At which strain along [111] under uniaxial stress does the volume per atom of ZnNiSb (half-Heusler) come to 16.820 Å³, within 0.004 Å³? PBEsol calculations in VASP were used to find out. Only the settings 0, +0.5, +1 and +1.5 % were available for runs.

A first calculation at 0 % returned 16.735 Å³.

The last result was too low. The next setting, +1 %, was chosen on the side indicated by the fact that stretching a crystal usually gives it more volume. It gave 16.791 Å³.

By linear estimate from the two latest runs, the target lay near +1.52 %. The next run used +1.5 % and gave 16.819 Å³.

The tolerance was met, and the search ended here.